# Finding among crystals of space group Pmm2 a crystal with a given minimum direct gap

Among 13 crystals of space group Pmm2, the workflow searches for one with a minimum direct gap of 1.2 eV within 0.1 eV. The minimum direct gap is obtained from revPBE calculations in GPAW, one candidate at a time. The calculations start from structures that were relaxed earlier with PBE. The search is guided by the mean atomic mass, which is known for each candidate and listed here.

```json
[
  {"candidate": "Ga3InAs3P", "mean atomic mass (u)": 72.5},
  {"candidate": "LiAgGeO3", "mean atomic mass (u)": 39.2},
  {"candidate": "Ta2O5", "mean atomic mass (u)": 63.1},
  {"candidate": "Pb2SeS", "mean atomic mass (u)": 131.4},
  {"candidate": "TiGe2SnO6", "mean atomic mass (u)": 40.8},
  {"candidate": "Ga4As3P", "mean atomic mass (u)": 66.8},
  {"candidate": "Al4As3P", "mean atomic mass (u)": 45.5},
  {"candidate": "ZrTiPb2O6", "mean atomic mass (u)": 64.9},
  {"candidate": "Ba2TiSnO6", "mean atomic mass (u)": 53.7},
  {"candidate": "MgPbSeS", "mean atomic mass (u)": 85.6},
  {"candidate": "CdPb3Te3S", "mean atomic mass (u)": 143.6},
  {"candidate": "TiSnPb2O6", "mean atomic mass (u)": 67.7},
  {"candidate": "Zr2HfTiO8", "mean atomic mass (u)": 44.7}
]
```

Previous results for crystals of space group Pmm2 point to a common trend, in which candidates with a higher mean atomic mass mostly have a smaller minimum direct gap. This trend is used to pick the next candidate.

The first candidate is CdPb3Te3S, with a calculated minimum direct gap of 1.0 eV. To bring the value up, the next candidate should have a lower mean atomic mass. The choice is Pb2SeS, at 131.4 u, which gives 0.5 eV. Contrary to the rule of thumb, Pb2SeS lies further from the target than the previous candidate. This shows that the mean atomic mass is not the only factor, and the search goes on. Since the value is too low, a candidate with a lower mean atomic mass is chosen next. This is Ga3InAs3P, whose mean atomic mass is 72.5 u, and its result is 0.3 eV. The result for Ga3InAs3P moved away from the target, against the rule of thumb, so the mean atomic mass is not all that decides the outcome. The search continues. Because the value is too low, the search turns to LiAgGeO3, which has a lower mean atomic mass (39.2 u). The calculation gives 1.2 eV. That meets the target of 1.2 eV within the tolerance, and the search stops after four runs.